At which strain along [010] under uniaxial stress does the volume per atom of LaScHf2O7 (C2) reach 16.486 Å³, within 0.007 Å³? This is answered here by calculations with CHGNet 0.3.0 in the chgnet package. For reference, the available settings are -0.8, 0, +0.8 and +1.6 %, and no others.

The search starts at -0.8 %, with a result of 16.347 Å³.

So far the result is too low, and stretching a crystal usually gives it more volume. The search therefore continues with +0.8 %, and the value becomes 16.445 Å³.

A straight line through the last two runs reaches the target at about +1.47 %. The nearest available setting is +1.6 %, which gives 16.489 Å³.

With this, the target of 16.486 Å³ is reached within the tolerance, and no further runs are needed.